## Setting the pressure so that SnF4 (C2/c) has the required lattice parameter c

Find the pressure that brings the lattice parameter c of SnF4 (C2/c) to 4.856 Å within 0.001 Å. Calculations use HSE06+D3 in VASP 6.6.1. We may carry out runs at 0, 1, 2, 3 and 4 GPa and at no intermediate or additional settings.

Run 1 at 0 GPa: 4.880 Å.

So far the result is too high, and pressure usually shortens the lattice parameters. This points to 1 GPa, where we obtain 4.872 Å.

Linearly, the target would lie at about 3.0 GPa. The closest setting available is 3 GPa. It gives 4.861 Å.

A linear estimate from the last two runs puts the target near 3.9 GPa. We take the closest setting, 4 GPa, and obtain 4.854 Å.

The search ends without a match. Settings 3 GPa and 4 GPa sit next to each other and bracket 4.856 Å, but both miss the tolerance. Of the two, 4 GPa comes closest with 4.854 Å. Interpolating linearly gives an estimate of about 3.7 GPa for the target.